This search goes through 10 crystals of four elements looking for an elastic constant C11 of 73.60 GPa, within 6.00 GPa. We run WC in SIESTA on one candidate at a time.

The table below collects the formation energy of each candidate, taken from earlier calculations.

```
candidate    structure  formation energy (eV/atom)
KLiNb2O6            R3                       -2.65
Zn3Cd2Se2S3        R3m                       -0.63
BaCa2PbSe       P4/mmm                       -0.99
SrGaCuP2         I-4m2                       -0.60
CaCdPF          P4/nmm                       -1.91
Cu2HgSiTe4       I-42m                       -0.01
CuBiNF            P3m1                       -0.25
Sr2NbPbO6       P4/mmm                       -2.38
Ba2ZrPbO6       P4/mmm                       -2.67
ScInCu2O4        P-3m1                       -1.85
```

Among crystals of four elements, a higher formation energy has mostly gone with a lower elastic constant C11 in earlier results, so that is our guide here. The search opens with BaCa2PbSe. Its elastic constant C11 is 81.19 GPa. To bring the value down to the target, we chose a crystal with a higher formation energy, namely Zn3Cd2Se2S3 at -0.63 eV/atom. The result is 88.25 GPa. With Zn3Cd2Se2S3, the value went the wrong way. So the formation energy is only part of the picture, and we continue. To bring the value down to the target, we chose a crystal with a higher formation energy, namely CuBiNF at -0.25 eV/atom. The result is 94.78 GPa. The rule of thumb did not hold for CuBiNF, whose result is further from the target. Other factors besides the formation energy play a part, so we keep going. To bring the value down to the target, we chose a crystal with a higher formation energy, namely Cu2HgSiTe4 at -0.01 eV/atom. The result is 72.42 GPa. This crystal meets the target of 73.60 GPa, which completes the search.